Searching crystals of space group C2/m for a target maximum zone-centre phonon frequency without LO shift

I looked for a crystal among 12 crystals of space group C2/m with a maximum zone-centre phonon frequency without LO shift of 178.2 cm⁻¹, give or take 20.0 cm⁻¹. Each candidate was calculated in turn with PET-MAD-S 1.6 in UPET 0.3.1. I had the mean atomic mass for every candidate beforehand. Here it is:

| candidate | mean atomic mass (u) |
|---|---|
| TaMo5N6 | 62.1 |
| Na6LiCuS4 | 28.1 |
| Si2Ge | 42.9 |
| Zr2TiNbN4 | 47.4 |
| Na2AgBi3S6 | 81.1 |
| Ti4CN3 | 30.7 |
| Y2ScInN4 | 49.2 |
| ScBP2 | 29.4 |
| Cd5HgTe6 | 127.4 |
| ZrTi5N6 | 34.6 |
| Li2LuBiS4 | 65.8 |
| W2SiGeO8 | 49.7 |

Among crystals of space group C2/m, a higher mean atomic mass has mostly gone with a lower maximum zone-centre phonon frequency without LO shift in earlier results, so I let that guide which candidate to try.

The first candidate is Zr2TiNbN4, and its maximum zone-centre phonon frequency without LO shift comes out as 515.4 cm⁻¹.

Above the target, so I went to a higher mean atomic mass. Na2AgBi3S6 (81.1 u) gives 256.2 cm⁻¹.

To bring the value down I chose Cd5HgTe6, with a higher mean atomic mass (127.4 u). It gives 180.3 cm⁻¹.

That is close enough to 178.2 cm⁻¹, so the search ends with this crystal.